### Picking a crystal by its effective hole mass among crystals of space group P-4m2 that contain sulfur

We search 12 crystals of space group P-4m2 that contain sulfur for an effective hole mass of 0.228 mₑ, within 0.020 mₑ, calculating one candidate after another with r2SCAN in VASP.

Earlier calculations give the minimum direct gap of each candidate. The table below lists them.

| candidate | minimum direct gap (eV) |
|---|---|
| CdHgS2 | 0.61 |
| Mg2TeS | 2.27 |
| PtSnS4 | 1.83 |
| Zn2TeS | 1.42 |
| Al3CuAs2S2 | 1.64 |
| Zn6Te5S | 1.65 |
| CuInS2 | 0.35 |
| MgHgS2 | 1.51 |
| CdSnS2 | 1.13 |
| ZnBeS2 | 3.65 |
| CdZnS2 | 1.92 |
| Cd2SeS | 1.21 |

In earlier results for crystals of space group P-4m2 that contain sulfur, the effective hole mass was mostly larger where the minimum direct gap was larger. This tells us which candidate to try next.

We start with CdSnS2: 0.771 mₑ. Since that is too high, we choose CuInS2, with a smaller minimum direct gap of 0.35 eV, and obtain 0.235 mₑ. That is close enough to 0.228 mₑ. This crystal is the answer, and the search took two runs.